**Setting the mean nearest-neighbour distance of Nb (bcc) by variation of pressure**

Target: mean nearest-neighbour distance of Nb (bcc) equal to 2.824 Å, within 0.002 Å. The pressure needed is found from vdW-DF-cx calculations in SIESTA 5.4.2. No settings other than 0, 2, 4, 6 and 8 GPa can be run.

At 0 GPa, 2.842 Å is obtained. The value so far is too high. Since pressure usually brings the atoms closer together, the next setting was taken on the side this indicates: 4 GPa, which gave 2.823 Å. The result lies within the tolerance of the target, so the search was ended after two runs.